Which of 9 crystals of three elements has a minimum direct gap of 3.415 eV, within 0.090 eV? We calculate the minimum direct gap with PBEsol in CP2K 2026.2, one candidate at a time.

Earlier calculations provide the mean nearest-neighbour distance of every candidate, as listed here.

```
candidate,mean nearest-neighbour distance (Å)
Ba4Ta2O9 (P6_3/m),2.14
Ca3SeO2 (P-3m1),2.53
HfSn3O8 (C2/m),2.08
Ti3SnO8 (P3m1),1.81
Ba2PI (R-3m),3.31
ZrGeO3 (Amm2),1.97
HfSiO4 (I4_1md),1.81
TiNiSi (half-Heusler),2.39
MgTiO3 (R-3),1.91
```

Earlier results show that, for crystals of three elements, the minimum direct gap is mostly smaller where the mean nearest-neighbour distance is larger. This is the rule we use to pick candidates.

1. Starting with Ca3SeO2, we find a minimum direct gap of 1.575 eV.
2. We are too low, which points to a crystal with a smaller mean nearest-neighbour distance. With 1.81 Å, Ti3SnO8 fits, and it gives 3.476 eV.

This crystal matches the target of 3.415 eV, so the search ends after two runs.